# Step by step: reaching a chosen electron affinity in WO3 (P4/ncc) by changing the thickness of a film with (100) faces

We want to find the thickness of a film with (100) faces at which WO3 (P4/ncc) has an electron affinity of 5.70 eV, allowing 0.08 eV either way. Each run is a calculation with PBE in SIESTA. The structures used here were relaxed beforehand with PBEsol, another method. Runs are available at 5.3, 7.9, 10.5 and 13.2 Å and at no other settings.

The first run, at 7.9 Å, gives 6.73 eV. Since the value is too high and one run gives no direction, we probe at 13.2 Å. This gives 7.38 eV. That was the wrong direction. Turning around, we try 5.3 Å and get 5.70 eV. This lies within the tolerance, so we are done.